This search looks for the biaxial strain in the (100) plane at which the minimum optical phonon frequency of Ge2N2O (Imm2) comes to 175 cm⁻¹, to within 1 cm⁻¹. PBEsol calculations, run in VASP. Only -1, 0, +1 and +2 % are open for calculation.

Run 1: -1 %, result 183 cm⁻¹. Starting at an end of the range gave a value that was too high. That leaves settings on one side only. The next run uses +1 % and gives 175 cm⁻¹. The target is met within tolerance after two runs. No further runs.